Looking for a target energy of the first bright exciton among crystals that contain oxygen

Out of 12 crystals that contain oxygen, we want the one with an energy of the first bright exciton of 3.193 eV, give or take 0.100 eV. Each candidate gets its own G0W0+BSE run in VASP 6.6.1. The structures weren't relaxed with the same method. That was done beforehand with r2SCAN.

The table lists the mean atomic mass for each candidate. We have those numbers already.

| candidate | structure | mean atomic mass (u) |
|---|---|---|
| Cd2BiSbO6 | R3 | 65.16 |
| MgTiO3 | R3c | 24.03 |
| CaZnC2O6 | R-3 | 22.55 |
| Ti3GeO8 | P-4m2 | 28.69 |
| CaMoO4 | I4_1/a | 33.34 |
| Ba2ZrTiO6 | P4/mmm | 50.97 |
| SrBi2O6 | P-31m | 66.84 |
| TiZnO3 | R-3 | 32.25 |
| Li8GeSnO8 | Amm2 | 20.83 |
| MgV2O6 | C2/m | 24.69 |
| TiO2 | Fd-3m | 26.62 |
| Al2O3 | C2/m | 20.39 |

For crystals that contain oxygen, a higher mean atomic mass mostly goes with a lower energy of the first bright exciton. That is what earlier results show. So it guides our choice. Start with CaZnC2O6. It comes out at 6.585 eV. That's above the target. We go for a higher mean atomic mass: Cd2BiSbO6, with 65.16 u. Result: 3.053 eV. Too low. So next we want a lower mean atomic mass. That's Ba2ZrTiO6, at 50.97 u. It gives 3.142 eV. This crystal fits. The search ends here.